# The elastic constant C44 of crystals of space group P-3m1 and the search for a prescribed value

One of 14 crystals of space group P-3m1 with an elastic constant C44 of 125 GPa, within a tolerance of 7 GPa, is sought. The candidates are calculated in turn with MACE-MPA-0, using MACE.

Earlier calculations provide the volume per atom for every candidate. These values are collected in the following table.

```
candidate    volume per atom (Å³)
YAl2InO6                   11.680
CoAuSn2                    19.833
RbAg3O2                    25.041
CrMo3C2N2                   9.662
Y3Sb2S                     26.960
AlGaAg2O4                  12.016
TaMoC2                     11.053
LuScIn2O6                  13.669
HfTi2C3                    11.031
Hf3C2N                     12.216
CoCu2Ag3Sn6                21.149
Rb3Cr2AgO8                 18.707
TiNb2Ru3                   15.573
Sn3Te2S                    30.013
```

For crystals of space group P-3m1, a larger volume per atom has mostly been found to go with a lower elastic constant C44 in earlier results, and the choice of the next candidate is guided accordingly.

For the first candidate, Y3Sb2S, the calculation gives 56 GPa.

This result is too low, so a crystal with a smaller volume per atom is taken next: CoCu2Ag3Sn6, with a volume per atom of 21.149 Å³. It gives 27 GPa.

The result obtained for CoCu2Ag3Sn6 does not follow the expected trend and moves away from the target. Hence the volume per atom is not all that counts, and additional candidates are calculated. Since the value falls short of the target, a candidate with a smaller volume per atom is chosen, namely AlGaAg2O4 (12.016 Å³). The calculation yields 29 GPa.

Since the value falls short of the target, a candidate with a smaller volume per atom is chosen, namely HfTi2C3 (11.031 Å³). The calculation yields 205 GPa.

Since the value exceeds the target, a candidate with a larger volume per atom is chosen, namely YAl2InO6 (11.680 Å³). The calculation yields 123 GPa.

The target of 125 GPa is met within the tolerance, and the search among the crystals ends here.